# Pressure as a means of fixing the lattice parameter a of SiSn3O8 (Cmmm)

This experiment determines, with PBE in GPAW, the pressure at which SiSn3O8 (Cmmm) has a lattice parameter a within 0.010 Å of 6.559 Å. The protocol allows calculations at 0, 5, 10, 15 and 20 GPa and at no intermediate or further settings.

At 0 GPa the first result is 6.595 Å.

The current result is too high. It is known that pressure usually shortens the lattice parameters, so the search moves to 5 GPa, where the value is 6.531 Å. Settings 0 GPa and 5 GPa are neighbours, and the target of 6.559 Å lies between their results. Neither result is acceptable. The closest is that for 5 GPa, namely 6.531 Å, and linear interpolation between the two suggests the target would be met at about 2.8 GPa.